**Screening crystals of space group C2/m by Young's modulus**

Using SevenNet-l3i5 in SevenNet, the Young's modulus was calculated for one candidate at a time, to find which of 9 crystals of space group C2/m reaches 123.6 GPa, within 6.0 GPa. The volume per atom of each candidate is known from earlier calculations and listed below.

| candidate | volume per atom (Å³) |
|---|---|
| Y6AlGaN8 | 13.414 |
| Hf5MnAs4 | 18.344 |
| Zr6AlSb | 21.983 |
| Ge3Bi2Te3Se3 | 29.038 |
| TaAsO | 20.223 |
| HfMo4N5 | 10.876 |
| Ba4Co2P3Cl3 | 28.695 |
| Ta2CrC3 | 10.471 |
| ZrAl6W | 16.185 |

Earlier results for crystals of space group C2/m show that those with a larger volume per atom mostly have a lower Young's modulus. This guides the choice of the next candidate.

The search begins with Ta2CrC3, which gives 370.6 GPa. That is too high, so a crystal with a larger volume per atom comes next: Ba4Co2P3Cl3, with a volume per atom of 28.695 Å³. It gives 36.2 GPa. A straight line through the last two results puts the target at a volume per atom of about 23.932 Å³. Of the crystals left, Zr6AlSb comes nearest (21.983 Å³), and it gives 61.2 GPa. Since the value is too low, the next candidate should have a smaller volume per atom. That is Hf5MnAs4, at 18.344 Å³, and it yields 125.4 GPa. So this is the crystal we were after, and no further candidates need checking.